## Screening crystals that contain tantalum for a target volume per atom

We have 15 crystals that contain tantalum and want one whose volume per atom is 16.2 Å³, give or take 0.3 Å³. The volume per atom is calculated with VASP 6.6.1 at the rSCAN level, one crystal at a time. We can make use of the mean atomic mass, which is known for every candidate and given in this table.

```
candidate  structure  mean atomic mass (u)
TaP           I4_1md                105.96
ZrTa           P-3m1                136.09
Ta3NbN4           C2                 86.47
LiTa2AgO6         R3                 57.27
YScTa2O8          P2                 51.98
Ta3BiN4O4         Cm                 72.65
Ta2NbGe6        C222                 98.95
TaVB4           Immm                 45.86
TaNbN2         P-6m2                 75.47
RbTaN2          R-3m                 73.61
Ta3VN4O4          Cm                 59.48
TaN          WC type                 97.48
Ti2TaN3          R32                 53.12
TaW2          I4/mmm                182.88
ZrTa2C3       I4/mmm                 81.53
```

Earlier results for crystals that contain tantalum show that those with a higher mean atomic mass mostly have a larger volume per atom. We use this to guide our choice.

The first candidate is TaN. Its volume per atom comes out as 10.8 Å³.

We are below the target, so we go to TaW2, whose mean atomic mass is higher at 182.88 u. This gives 16.4 Å³.

This is close enough, so this crystal is our answer after two runs.